Question: which pressure gives HfTi2SiO8 (Pmmm) a density of 5.80 g/cm³, to within 0.01 g/cm³? Runs with CP2K at the PBE level settle it. Runs are available only at 0, 2.5, 5 and 7.5 GPa.

The run at 0 GPa comes first and gives 5.61 g/cm³. Because pressure raises the density, a result that is too low points to 2.5 GPa. That run gives 5.68 g/cm³. From a straight line through the last two runs, the estimate is 6.8 GPa. The run at 7.5 GPa, nearest to it, gives 5.80 g/cm³. That matches 5.80 g/cm³ within tolerance, so the search stops here, after three runs.